To identify which of 14 films with (110) faces had an electron affinity of 1.877 eV within 0.100 eV, the candidates were calculated individually with HSE06@PBE in GPAW. Before these calculations, the structures were relaxed with r2SCAN.

The table below gives the band gap of every candidate, as known from previous calculations.

```
candidate      crystal structure    film  band gap (eV)
BeS(110)             zinc blende  15.5 Å            3.8
Pb2SeS(110)               P4/mmm   9.0 Å            1.3
NaF(110)               rock salt  11.3 Å            7.0
SnS2(110)                  I-42d   7.8 Å            2.7
ZrO2(110)               I4_1/amd   7.1 Å            5.2
KCl(110)               rock salt  13.3 Å            5.6
GaAs(110)            zinc blende  12.1 Å            1.5
BAs(110)             zinc blende  15.2 Å            1.1
Cd3TeSe2(110)             Cmc2_1   4.3 Å            2.9
Ga2InP3(110)              Cmc2_1   3.9 Å            2.9
CsTlICl(110)                P4mm   3.4 Å            3.6
InAgS2(110)                I-42d   4.2 Å            3.1
Li2S(110)           antifluorite   8.1 Å            4.5
YAuSn(110)          half-Heusler   4.7 Å            0.6
```

Earlier results for films with (110) faces showed that those with a larger band gap mostly had a smaller electron affinity, and this guided the choice of candidates.

Starting with Pb2SeS(110), the calculation gave 3.470 eV.

Being too high, the result led to the choice of CsTlICl(110), a crystal with a larger band gap of 3.6 eV, which yielded 1.811 eV.

This crystal satisfied the requirement of 1.877 eV, and the search closed after two runs.